We determine, with vdW-DF-C09 in SIESTA 5.4.2, the pressure at which AlH3 (R-3c) attains a minimum direct gap of 3.488 eV to within 0.030 eV. The accessible settings are restricted to 0, 5, 10, 15 and 20 GPa.

The first run, at 0 GPa, gives 2.422 eV. Since the first run used an end setting and fell short, the remaining candidates lie on one side only. The next run, at 5 GPa, gives 2.982 eV. A linear estimate from the last two runs points to about 9.5 GPa. We run the nearest setting, 10 GPa, and obtain 3.276 eV. The last two results, joined by a straight line, meet the target near 13.6 GPa. At 15 GPa, the closest available setting, the value is 3.425 eV. Continuing beyond the last setting to 20 GPa gives 3.507 eV. This satisfies the tolerance, and the search is complete after five runs. An exact 3.488 eV would follow at about 18.84 GPa, interpolated between runs.